This search aims to identify, among 9 crystals that contain aluminium, one whose volume per atom equals 12.594 Å³ within 0.600 Å³. The volume per atom of each candidate is computed individually with PET-MAD-S 1.6 in UPET. The table below gives the known mean atomic mass of every candidate.

```json
[
  {"candidate": "ScAl2N3 (P3m1)", "mean atomic mass (u)": 23},
  {"candidate": "TiTaAlC (P6_3mc)", "mean atomic mass (u)": 67},
  {"candidate": "AlBN2 (R3m)", "mean atomic mass (u)": 16},
  {"candidate": "AlIn3Sb2N2 (Cmm2)", "mean atomic mass (u)": 80},
  {"candidate": "TiAl3 (I4/mmm)", "mean atomic mass (u)": 32},
  {"candidate": "Al2In3Sb3As2 (Imm2)", "mean atomic mass (u)": 91},
  {"candidate": "AlAg2Ir2As (P4mm)", "mean atomic mass (u)": 117},
  {"candidate": "AlPd6Bi (P4/mmm)", "mean atomic mass (u)": 109},
  {"candidate": "AlGa4Sb4As (Cm)", "mean atomic mass (u)": 87}
]
```

In earlier results for crystals that contain aluminium, the volumes per atom and mean atomic masses mostly rise together: a higher mean atomic mass goes with a larger volume per atom. The search draws on this. The first calculation concerns AlGa4Sb4As. Its volume per atom comes out at 27.731 Å³. Since the value exceeds the target, the next candidate should have a lower mean atomic mass. The calculation for AlBN2, whose mean atomic mass is 16 u, gives 8.165 Å³. Joining the last two results by a straight line places the target near a mean atomic mass of 32 u. Among the candidates left, TiAl3 (32 u) is the closest, and its calculation yields 15.645 Å³. A linear estimate through the last two points indicates a mean atomic mass of about 25 u for the target. The remaining candidate nearest to this is ScAl2N3, at 23 u, which gives 11.706 Å³. After four runs, the search ends without a crystal at the target of 12.594 Å³. The results obtained and the search rule place the expected mean atomic mass between 23 u and 32 u, but no candidate that remains untested lies in that range. The nearest value was recorded for ScAl2N3, at 11.706 Å³.